We look for the share of Sb replaced by Sc at which BiSb3Te4Se2 (single layer) has a lattice parameter b of 7.2690 Å. A difference of 0.0060 Å is allowed. The runs use PET-OMAD-S in UPET. The choice is limited to 0, 33.3, 66.7 and 100 %. A run at a setting in between is not possible.

We start at 33.3 %. The result is 7.2507 Å.

The result is too low, and one run cannot tell us which way to move. At 66.7 % we get 7.1277 Å.

We moved the wrong way. At 0 %, on the other side, we get 7.2651 Å.

The value matches 7.2690 Å within the tolerance, and no further run is needed.